### Finding the strain along [0001] under uniaxial stress that gives Si3Ge3N8 (R3) a specified minimum direct gap

For Si3Ge3N8 (R3), the strain along [0001] under uniaxial stress is sought at which the minimum direct gap equals 2.89 eV within a tolerance of 0.04 eV. The calculations are done with PBEsol in VASP. The settings for which runs can be made are limited to 0, +1.5, +3 and +4.5 %. Values between or beyond these cannot be calculated.

A first run is made at 0 %. It gives 3.12 eV. The first run, at the extreme setting, gave a value that was too high, which leaves only one direction open. The run at +1.5 % comes next and yields 3.00 eV. Drawing a straight line through the last two points puts the target near +2.9 %. The next run is therefore made at +3 %, the nearest available setting, and gives 2.82 eV. Neither +1.5 % nor +3 % gives a result within the tolerance, although the target of 2.89 eV lies between them and they are neighbours among the available settings. The nearer one is +3 %, with 2.82 eV. By linear interpolation, the target would be reached at about +2.4 %.